The target is a band gap of 1.297 eV for Ca3SiSe (Imma), with a tolerance of 0.020 eV. Runs with GLLB-SC in GPAW 26.7.0 are made at different values of the biaxial strain in the (001) plane until it is met. Before these calculations, all structures had been relaxed with r2SCAN. The accessible settings are limited to -3, -2, -1 and 0 %.

At 0 %, the first calculation gives 1.512 eV. The opening run, at an outermost setting, returned a value above the target. All remaining candidates lie on one side of it. The search continues with -1 %, which gives 1.410 eV.

A linear estimate based on the two most recent runs gives about -2.1 %. The nearest setting available is -2 %, and the result there is 1.304 eV. With this value the target is reached within the tolerance. The search is complete.